Matching a wanted density within crystals that contain bromine

Which of these 16 crystals that contain bromine has a density of 4.468 g/cm³, within 0.100 g/cm³? We calculate the density one candidate at a time with PBEsol in VASP.

Below is the mean atomic mass for every candidate, known before the search starts.

```
candidate     structure  mean atomic mass (u)
CdBiS2Br           C2/m                 93.08
Rb2BrClO6            Cm                 38.23
Li2PdBr4         P4/mmm                 62.85
CsRbGa2BrCl5       Imm2                 61.50
PrBrO            P4/nmm                 78.94
Rb6BrCl5           Cmmm                 64.16
K2PtBr6           Fm-3m                 83.63
Cs2Cu2Br3Cl3       Fmm2                 73.90
SrAgSBr          P4/nmm                 76.86
YAg3Br6           Fm-3m                 89.19
CsCaBr3        P6_3/mmc                 82.54
Y2PBr2Cl         P4/mmm                 67.34
Cs2RbAsBr6        Fm-3m                 90.56
Li3AgBr4           R-3m                 56.04
Zn4SbBr2N         I-4m2                 69.64
Ca2Si2As3Br3         Cm                 60.08
```

Previous calculations on crystals that contain bromine show a pattern: where the mean atomic mass is higher, the density is mostly higher as well. This steers our choice. Starting with CdBiS2Br, we get a density of 6.357 g/cm³. That is too high, so we moved to a crystal with a lower mean atomic mass: Rb6BrCl5, at 64.16 u. It gives 3.536 g/cm³. Drawing a straight line through the two latest results, the target should sit at a mean atomic mass of roughly 73.71 u. Among those left, Cs2Cu2Br3Cl3 is nearest at 73.90 u. Its result is 4.458 g/cm³. This is the one we were looking for, found after three runs.